**Finding the biaxial strain in the (0001) plane that gives AlIn2N3 (P3m1) the right volume per atom**

To settle which biaxial strain in the (0001) plane yields a volume per atom of 14.09 Å³ for AlIn2N3 (P3m1), within 0.04 Å³, a series of MACE-MPA-0+D3(BJ) calculations was run in MACE. Runs are available at -2, -1, 0, +1 and +2 % and at no other settings.

At 0 %, the opening run comes out at 13.91 Å³. So far the result is too low. Physics offers a guide here: stretching a crystal usually gives it more volume. Following that hint, the next run uses +2 % and yields 14.29 Å³. A linear estimate from the last two runs points to roughly +0.9 %, so the next run uses the nearest available setting, +1 %, and yields 14.10 Å³. This is within the tolerance of the target value, so no further runs are needed.

The table below lists every run described above, in the order in which it was carried out.

```json
[
  {"strain (%)": 0, "volume per atom (Å³)": 13.91},
  {"strain (%)": 2, "volume per atom (Å³)": 14.29},
  {"strain (%)": 1, "volume per atom (Å³)": 14.10}
]
```